# Searching among films with (10-10) faces for a given ionisation energy

This section seeks, among 16 films with (10-10) faces, a crystal whose ionisation energy equals 4.773 eV to within 0.100 eV, with each candidate calculated in turn using PBE as implemented in GPAW. The crystal structures used in these calculations had previously been relaxed with PBEsol.

Earlier calculations have already provided the band gap for every candidate, and these values are collected below.

\begin{tabular}{lrrr}
\hline
candidate & crystal structure & film & band gap (eV) \\
\hline
Sr2MgH6(10-10) & P-3m1 & 9.4 Å & 1.5 \\
InSb(10-10) & wurtzite & 8.0 Å & 0.8 \\
Ga3Sb2P(10-10) & – & 11 Å, P at the surface & 0.4 \\
CdSe(10-10) & wurtzite & 3.7 Å & 1.7 \\
AlN(10-10) & wurtzite & 13.5 Å & 2.8 \\
Cd4TeSe3(10-10) & – & 15 Å, Te at the surface & 0.7 \\
Al3In3SbAs3P2(10-10) & P31m & 12.4 Å & 1.2 \\
InAs(10-10) & wurtzite & 14.9 Å & 0.4 \\
ZnTe(10-10) & P6\_422 & 9.9 Å & 1.0 \\
Ga2SbP(10-10) & – & 8 Å, P at the surface & 0.7 \\
Ga3As2P(10-10) & P6\_3mc & 3.4 Å & 1.8 \\
Zn3Te2O(10-10) & – & 11 Å, O at the surface & 0.7 \\
ZrSiC2(10-10) & P6\_3mc & 14.2 Å & 0.2 \\
Al5GaSeC3S2(10-10) & – & 10 Å, Ga at the surface & 1.5 \\
ZnS(10-10) & wurtzite & 9.8 Å & 2.4 \\
WTeO6(10-10) & R-3 & 5.9 Å & 1.8 \\
\hline
\end{tabular}

Among films with (10-10) faces, a larger band gap has mostly gone together with a higher ionisation energy in earlier results, which provides a guide for the search.

The first candidate is CdSe(10-10), and its ionisation energy is calculated to be 5.545 eV. Because the value exceeds the target, Al3In3SbAs3P2(10-10) is tried next, since its band gap of 1.2 eV is smaller. It returns 4.968 eV. A straight line through the last two results puts the target at a band gap of about 1.0 eV. Among the remaining candidates, ZnTe(10-10) comes nearest, with 1.0 eV, and it gives 4.826 eV. This crystal is therefore the one that was sought, and the search ends here.